## Young's modulus as a selection criterion within crystals of space group Pm

Among 12 crystals of space group Pm, which has a Young's modulus of 75.3 GPa, within 9.0 GPa? To find out, we calculated the Young's modulus of one candidate at a time with PBE in the unnamed code. Below, the candidates are listed together with their mean nearest-neighbour distance from earlier calculations.

```
candidate    mean nearest-neighbour distance (Å)
Al2Ga2Sb3As                                2.592
Ge3SnTe2S2                                 2.653
AlGaSbAs                                   2.558
Mg2ZnCdTe4                                 2.756
Ni3PtGe4                                   2.395
La2YAlO6                                   2.054
Al2Ga2SbAs3                                2.509
Ge3SnTe2Se2                                2.762
Ga3AlN4                                    1.935
Ta2NbCN2                                   2.098
AlGa2As2P                                  2.427
Al4SbAsP2                                  2.437
```

Among crystals of space group Pm, a larger mean nearest-neighbour distance mostly goes with a lower Young's modulus, according to earlier results. This guides which candidate to try next.

The first candidate is La2YAlO6, whose Young's modulus comes out as 88.8 GPa. Since the result is too high, we moved to a larger mean nearest-neighbour distance and calculated Ta2NbCN2 (2.098 Å), obtaining 408.2 GPa. The rule of thumb fails for Ta2NbCN2, whose result lies further from the target. The mean nearest-neighbour distance alone does not determine the outcome, so we proceed with further candidates. Since the result is too high, we moved to a larger mean nearest-neighbour distance and calculated Mg2ZnCdTe4 (2.756 Å), obtaining 37.1 GPa. A linear estimate from the last two results places the target near a mean nearest-neighbour distance of 2.688 Å. The closest remaining candidate is Ge3SnTe2S2, at 2.653 Å, which gives 39.8 GPa. Too low a value calls for a smaller mean nearest-neighbour distance. The next candidate is AlGaSbAs, at 2.558 Å, and it gives 81.0 GPa. That matches the target of 75.3 GPa, so this is the crystal sought, found after five runs.